## Searching crystals with the Heusler structure for one with the wanted lattice parameter a

To find a crystal with a lattice parameter a of 6.18 Å (within 0.03 Å) among 10 crystals with the Heusler structure, I ran SevenNet-l3i5 calculations in SevenNet 0.13.0, one candidate after another.

Here are the candidates with their mean atomic mass, which we already know:

\begin{tabular}{lr}
\hline
candidate & mean atomic mass (u) \\
\hline
LiIn2Ru & 84.4 \\
AlCuPd2 & 75.8 \\
Ni2RuGe & 72.8 \\
CoRu2Sn & 94.9 \\
LiMg2Au & 63.1 \\
LuYCu2 & 97.7 \\
LiLu2Pt & 138.0 \\
TiTaFe2 & 85.1 \\
FeRu2Sn & 94.2 \\
ErYCu2 & 95.8 \\
\hline
\end{tabular}

I chose candidates with one trend in mind: in earlier results for crystals with the Heusler structure, those with a higher mean atomic mass tend to have a larger lattice parameter a.

The search began with AlCuPd2, giving 6.08 Å. The value falls short, which calls for a higher mean atomic mass. TiTaFe2, with 85.1 u, gave 6.03 Å. So TiTaFe2 broke the rule of thumb by moving away from the target, and the mean atomic mass isn't all that matters. The search carries on from here. Since the result is below the target, I picked FeRu2Sn, whose mean atomic mass is higher, at 94.2 u. It came out at 6.18 Å. So this is the crystal in question, and the search ended after three runs.